YTi2Si2 (P-3m1): lattice parameter a against share of Ti replaced by Cd

The question is what share of Ti replaced by Cd brings the lattice parameter a of YTi2Si2 (P-3m1) to 4.3482 Å, give or take 0.0100 Å. It is settled by PET-OMat-S calculations in UPET. Runs are possible only at 0, 16.7, 50, 83.3 and 100 %.

First run at 50 %: the result is 4.2745 Å. Too low. The direction is not yet known, so a second run is made at 83.3 %. It gives 4.3420 Å. This lies close enough to the target of 4.3482 Å, and the search stops after two runs.